To identify which of 12 crystals that contain indium had a band gap of 2.23 eV within 0.10 eV, the candidates were calculated individually with r2SCAN in VASP. The calculations used structures that had previously been relaxed with PBE. The mean atomic mass of each candidate was already known and is listed in the following table.

\begin{tabular}{lr}
\hline
candidate & mean atomic mass (u) \\
\hline
AlIn2SbAs2 (I-4m2) & 88 \\
Al2Ga3In3As8 (P3m1) & 75 \\
AlInNiCu (I4/mmm) & 66 \\
GaIn3Sb2As2 (R3m) & 101 \\
RbInSiO4 (P6\_3) & 42 \\
In2Ag3Bi2 (C2/m) & 139 \\
ScInSiGeO7 (P1) & 34 \\
YIn4N5 (Immm) & 62 \\
In3SbAsN (P3m1) & 93 \\
Cs2InAgBr6 (Fm-3m) & 97 \\
GaIn2AsP2 (P3m1) & 73 \\
AlInO3 (R3m) & 38 \\
\hline
\end{tabular}

For crystals that contain indium, previous results indicated that the mean atomic mass and the band gap mostly moved in opposite directions, those with a higher mean atomic mass having a smaller band gap. This informed the selection. The first candidate was ScInSiGeO7, whose band gap came out as 3.75 eV. Being too high, the result led to the choice of AlInNiCu, a crystal with a higher mean atomic mass of 66 u, which yielded 0.00 eV. A linear estimate based on the last two results gave a mean atomic mass of about 47 u. The candidate RbInSiO4, with 42 u, was closest and resulted in 3.33 eV. As the value exceeded the target, the next candidate was YIn4N5, whose mean atomic mass was higher at 62 u. The result was 0.39 eV. The search, which comprised four runs in total, did not produce the wanted crystal. Its guiding rule and the results obtained up to that point required a mean atomic mass from 42 u to 62 u, and no remaining candidate met this condition. The nearest result, 3.33 eV, belonged to RbInSiO4.